Which share of Ni replaced by Co gives Ni3Pt (Cmmm) a lattice parameter a of 5.121 Å, within 0.003 Å? To find out, we ran EAM calculations in LAMMPS at several settings. We were able to run the calculations at 0, 16.7, 50, 83.3 and 100 %, and at no other settings.

The first run, at 83.3 %, gives 5.115 Å. The value is below the target. Since one run alone does not indicate the direction, we try 100 %, which gives 5.131 Å. No available setting meets the tolerance. The neighbouring settings 83.3 % and 100 % give results on either side of the target of 5.121 Å, but neither is close enough. The closer of the two is 83.3 %, at 5.115 Å. A straight line between the two results reaches the target at about 90 %.